At which biaxial strain in its plane does the minimum direct gap of TlI (single layer) come to 3.23 eV, within 0.01 eV? This is determined below with r2SCAN in GPAW. The settings considered here are restricted to 0, +1.5, +3 and +4.5 %.

The search is begun at 0 %, where 3.16 eV is found. The first calculation used the setting at one end of the range and gave a value below the target. The search was accordingly restricted to the remaining side, where +3 % yielded 3.28 eV. A straight line through the last two runs reaches the target at about +1.8 %. The nearest available setting, +1.5 %, gives 3.23 eV. This lies within the tolerance, and the search was concluded after three runs.